We look for the thickness of a film with (100) faces at which TaWO4 (Cmmm) has a mean nearest-neighbour distance of 1.9728 Å. A result within 0.0010 Å of this counts as a match. All runs use PBEsol in Quantum ESPRESSO. The settings available to us are limited to 3.5, 7, 10.5 and 14 Å, so the search has to stay within these values.

To start, we run the calculation at 10.5 Å. It gives 1.9688 Å. This is too low. From one run alone we cannot tell which way to move, so a second run is made at 3.5 Å. It gives 1.9533 Å. That step moved us away from the target. So we turn around and try 14 Å, on the other side, which gives 1.9728 Å. This is within the tolerance, so we stop. In total the search needed three runs.